Which strain along [010] under uniaxial stress brings CsAlTeSe (Fmmm) to the desired minimum direct gap

The task was to determine the strain along [010] under uniaxial stress that brings the minimum direct gap of CsAlTeSe (Fmmm) to 2.708 eV within 0.009 eV. I used SCAN in VASP 6.6.1 for this. For the structures themselves, I relied on an earlier relaxation with PBE. The calculations can only be carried out at -1.5, 0, +1.5 and +3 %, so the answer is limited to these settings.

At -1.5 %, the first calculation gave 2.688 eV. 0 % was tried next, because the first run, made at the end of the range of settings, gave a value that was too low and left candidates on one side only. It gave 2.733 eV. The search ends without a suitable setting. Between the neighbouring settings -1.5 % and 0 %, the results enclose 2.708 eV, yet both fall outside the tolerance. The nearest is -1.5 %, at 2.688 eV, and linear interpolation places the target at roughly -0.8 %.